### Finding a crystal with a wanted substitution energy among phosphorus-doped crystals

Among 10 phosphorus-doped crystals, which has a substitution energy of 4.533 eV? We accept a deviation of 0.200 eV. The substitution energy comes from SevenNet-0 calculations in SevenNet, one candidate at a time. The table below shows the change in volume per atom of each candidate, as found in earlier calculations.

| candidate | crystal structure | defect | change in volume (%) |
|---|---|---|---|
| TaAs | I4_1md | P-doped, cell of 36 atoms | -0.53 |
| SiSn5C6 | P31m | P-doped, cell of 36 atoms | 1.79 |
| Mg3Nb6O11 | P-3m1 | P-doped, cell of 40 atoms | 1.66 |
| Si9Ge7 | P3m1 | P-doped, cell of 48 atoms | -0.26 |
| Th2SeN2 | I4/mmm | P-doped, cell of 25 atoms | -1.19 |
| Zn3CdO4 | P3m1 | P-doped, cell of 32 atoms | 3.55 |
| AlAgO2 | P6_3/mmc | P-doped, cell of 32 atoms | 3.87 |
| IrO2 | P4_2/mnm | P-doped, cell of 24 atoms | 2.88 |
| YScTa2O8 | P2 | P-doped, cell of 24 atoms | 4.27 |
| TiTaCN | R3m | P-doped, cell of 28 atoms | 2.54 |

A guide for phosphorus-doped crystals: when the change in volume per atom is larger, the substitution energy is mostly higher. Earlier results show this.

We start with P-doped Si9Ge7, which gives -0.211 eV.

The value is too low. Next comes P-doped Zn3CdO4, whose change in volume per atom is larger, at 3.55 %. It gives 3.758 eV.

That is too low. So we take a crystal with a larger change in volume per atom: P-doped YScTa2O8, at 4.27 %. It gives 6.714 eV.

A straight line through the last two results puts the target at a change in volume per atom of about 3.74 %. The closest remaining candidate is P-doped AlAgO2, at 3.87 %. It gives 4.583 eV.

That matches the target of 4.533 eV. The search ends here.